Question: at which biaxial strain in the (001) plane does the density of SiO2 (rutile) reach 4.185 g/cm³, within 0.009 g/cm³? We answer this with MACE-MPA-0 calculations in MACE 0.3.16. The list of possible settings is fixed: -1.5, -0.75, 0, +0.75 and +1.5 %. Runs at other settings are not possible.

The search begins at −0.75 %, with a result of 4.139 g/cm³. The search stands at a value that is too low. It is known that stretching a crystal usually lowers its density. Following that, the next setting is −1.5 %. It gives 4.183 g/cm³. That is within the tolerance of the target. The search ends here.